Picking a crystal with a given minimum direct gap from crystals that contain aluminium

Using LDA in SIESTA 5.4.2, we calculate the minimum direct gap of 10 crystals that contain aluminium one by one until one comes within 0.1 eV of 1.6 eV. We start from the volume per atom of the candidates, which earlier calculations have already provided.

| candidate | structure | volume per atom (Å³) |
|---|---|---|
| Al2In3Sb3P2 | Imm2 | 28.13 |
| Al3Ga2InN6 | Cm | 11.31 |
| Sc2AlInN4 | P3m1 | 13.21 |
| MgAl2H8 | P-3m1 | 11.90 |
| ScAl2InN4 | P2/m | 9.91 |
| AlGe2SbS5 | P3m1 | 19.65 |
| Al3B2As3P2 | R3m | 17.86 |
| InAlN2 | P-6m2 | 12.45 |
| Al2CdSe4 | spinel | 22.32 |
| AlGa2InO6 | R3 | 9.95 |

For crystals that contain aluminium, earlier results suggest that the volume per atom and the minimum direct gap tend to move in opposite directions: a larger volume per atom mostly means a smaller minimum direct gap. That guides which candidate to try.

Our first calculation is for MgAl2H8. The result is 4.4 eV. That is too high. The next candidate, Al2In3Sb3P2, has a larger volume per atom (28.13 Å³) and gives 0.3 eV. A straight line through the last two results puts the target at a volume per atom of about 22.98 Å³. Of the candidates left, Al2CdSe4 comes nearest (22.32 Å³), and it gives 1.6 eV. The result falls inside the tolerance, so this crystal is the one we were after.